Finding the biaxial strain in the (110) plane that gives AlAs (zinc blende) the wanted longitudinal speed of sound

The question is at which biaxial strain in the (110) plane the longitudinal speed of sound of AlAs (zinc blende) reaches 5.867 km/s, within 0.006 km/s. We answer it with PBEsol calculations in Quantum ESPRESSO. Runs exist for -2.4, -1.6, -0.8 and 0 %. Those are the only settings we can pick from.

At 0 %, the first calculation comes out at 5.807 km/s. So the opening run was at the edge of the range, and it gave too low a value. There is no room to go further out, which means every remaining candidate is on one side. We take -1.6 % next and get 5.914 km/s. If we draw a straight line through the last two runs, it reaches the target at about -0.90 %. The nearest setting we can use is -0.8 %, and that gives 5.863 km/s. That is within the tolerance, so the search ends here, after three runs.